Among 9 crystals of four elements, one is sought whose formation energy equals −1.769 eV/atom to within 0.060 eV/atom. Candidates are calculated in turn with LDA, using VASP 6.6.1. The volume per atom of each candidate, known from earlier calculations, is listed in the table below.

```
candidate    structure  volume per atom (Å³)
AlGa2Au3O6        C2/m                11.362
Ba2ZrTiO6       P4/mmm                13.419
AlGaAg2Te4        P3m1                29.569
Zn5CdHg2Se8         Pm                23.865
Li3Ni2SbO6        C2/m                 8.908
EuSiCO            P3m1                15.351
GaSb2AsP2         P3m1                26.394
CoHgPd2O4         C2/m                12.327
Cu2ZnSnS4        I-42m                18.950
```

The selection is guided by a trend found earlier for crystals of four elements: those with a larger volume per atom tend to have a higher formation energy.

The search begins with AlGaAg2Te4. Its formation energy is calculated to be −0.143 eV/atom. Being too high, this result points to a crystal with a smaller volume per atom. The choice falls on Cu2ZnSnS4 (18.950 Å³), which yields −0.566 eV/atom. Since the value is too high, AlGa2Au3O6 is calculated next, its volume per atom (11.362 Å³) being smaller. The result is −1.732 eV/atom. This value agrees with the target of −1.769 eV/atom within the tolerance, so this crystal is the one sought.